## The biaxial strain in its plane at which In2Te3 (single layer) reaches a given work function

Task: find the biaxial strain in its plane at which In2Te3 (single layer) has a work function of 5.503 eV, within 0.020 eV. The runs use PBEsol in VASP. The choice of setting is limited to -2, -1, 0, +1 and +2 %.

The calculation at 0 % comes first. It gives 5.360 eV. The result is too low. To find which way to go, the next run is at −1 %. It gives 5.269 eV. The last two runs give a straight line. It reaches the target at about +1.6 %. We run at +2 %, the nearest setting, and get 5.497 eV. This meets the target 5.503 eV. No further runs are needed.